Aim: find the biaxial strain in the (100) plane at which GaCuSe2 (Pmn2_1) has a density of 5.78 g/cm³, within 0.01 g/cm³, using LDA in GPAW 26.7.0. Calculations can be done at -1, 0, +1 and +2 % and at no other settings.

Starting at 0 % gives 5.71 g/cm³. The value so far is too low. Since stretching a crystal usually lowers its density, the next run uses -1 %, which gives 5.78 g/cm³. The result is within tolerance, which ends the search after two runs.